# Searching crystals of three elements for a target shear modulus

Here the task is to find, among 11 crystals of three elements, a crystal with a shear modulus of 62.1 GPa, within 4.0 GPa. The shear modulus is calculated in UPET with PET-MAD-S 1.6, candidate by candidate. The table below lists the mean nearest-neighbour distance of each candidate, taken from calculations made earlier.

```
candidate         mean nearest-neighbour distance (Å)
Al6Sb5As (Cm)                                    2.61
In5As2P3 (Cm)                                    2.57
Si6SnC (R3m)                                     2.16
RuMoN2 (Pnnm)                                    2.14
TaNb3N5 (Cm)                                     2.11
NbMoS4 (Pmn2_1)                                  2.38
Si12GeSn (R3m)                                   2.37
NbCu2Pt (P4/mmm)                                 2.69
AlRu2W (Heusler)                                 2.64
CdCuGe (Ima2)                                    2.63
ZrTiSi2 (Pmn2_1)                                 2.53
```

Since earlier results for crystals of three elements mostly pair a larger mean nearest-neighbour distance with a lower shear modulus, the candidates are chosen accordingly. First, Si12GeSn is calculated. Its shear modulus comes out as 49.5 GPa. The value falls short of the target, so the search moves to a smaller mean nearest-neighbour distance, taking Si6SnC (2.16 Å). Its result is 56.2 GPa. Since the value is too low, RuMoN2 is chosen next for its smaller mean nearest-neighbour distance of 2.14 Å. It yields 126.1 GPa. After three runs, the search closes without a crystal of the required kind. The rule applied throughout, together with the values obtained, points to a mean nearest-neighbour distance between 2.14 Å and 2.16 Å, yet no remaining candidate lies in that range. Of the computed crystals, Si6SnC comes nearest, with 56.2 GPa.